## Searching among crystals that contain indium for a target band gap

Out of 12 crystals that contain indium, we wanted the one whose band gap is 1.83 eV, give or take 0.20 eV. Each candidate was calculated in turn with r2SCAN0, using VASP. The crystal structures themselves had been relaxed beforehand with a different method, PBE. For each candidate, the mean atomic mass is already known, as listed below.

| candidate | mean atomic mass (u) |
|---|---|
| InAlN2 (P-6m2) | 42.5 |
| Sc2AlInN4 (P2/m) | 36.0 |
| Sc2InN3 (I4/mmm) | 41.1 |
| ScGa2InO6 (R3) | 39.5 |
| GaInAs2 (P3m1) | 83.6 |
| LaInO3 (Pnma) | 60.3 |
| YScAlInN4 (P2/m) | 41.5 |
| Sc2GaInN4 (Cmmm) | 41.3 |
| Al2In3As5 (Imm2) | 77.3 |
| GaIn2P3 (I-4m2) | 65.4 |
| La2ScInO6 (R3) | 53.4 |
| In3SbP2 (Imm2) | 88.0 |

The choice is guided by earlier results for crystals that contain indium: in those, a higher mean atomic mass mostly came with a smaller band gap.

The search begins with YScAlInN4. Its band gap is 3.69 eV. Too high, so the next choice is a crystal whose mean atomic mass is higher. That is LaInO3, at 60.3 u, and it comes out at 5.22 eV. Against expectation, the result for LaInO3 is further from the target. The mean atomic mass is evidently not the whole story, so the search continues. We need a lower result, so we take GaInAs2, with a higher mean atomic mass of 83.6 u. The calculation gives 0.98 eV. Drawing a straight line through the last two points, the target should lie near a mean atomic mass of 78.9 u. The closest remaining candidate is Al2In3As5 at 77.3 u, which gives 1.80 eV. This crystal is the answer, since its result is within the tolerance of the target.